Control of the biaxial strain in its plane to set the film height of NbMoSe4 (single layer)

Objective: the biaxial strain in its plane at which NbMoSe4 (single layer) has a film height of 3.437 Å, to within 0.004 Å. Method: GFN1-xTB as implemented in tblite. Calculations are available only at the following settings: -1.6, -0.8, 0, +0.8 and +1.6 %.

The first setting, 0 %, yields 3.481 Å.

Too high. To determine the trend, a second run is made at +1.6 %, yielding 3.439 Å.

This agrees with the target within the tolerance. The search ends after two runs.